Among 10 crystals of space group P3m1, we search for one whose elastic constant C11 is 325.7 GPa within 20.0 GPa. The candidates are calculated one by one with MACE-MPA-0, using MACE.

The table below gives the volume per atom for each candidate, taken from earlier calculations.

| candidate | volume per atom (Å³) |
|---|---|
| Mg3Cu5SeS7 | 20.36 |
| CoCuRu | 12.45 |
| TaNbWP3 | 15.04 |
| LiSbSe2 | 29.52 |
| CaZnCdS3 | 25.93 |
| HfTi2CN2 | 10.56 |
| GaIn2SbN4 | 15.91 |
| VCrWN3 | 9.03 |
| Ta2Mo2CN3 | 10.74 |
| HfNb2CN2 | 11.33 |

In crystals of space group P3m1, as earlier results show, the elastic constant C11 mostly decreases as the volume per atom becomes larger. This served as our guide in the search.

The first candidate is CoCuRu, and its elastic constant C11 comes out as 352.8 GPa.

Since the value is too high, the next choice is TaNbWP3, with a larger volume per atom of 15.04 Å³. Its result is 338.1 GPa.

Since this crystal meets the target, we stop here.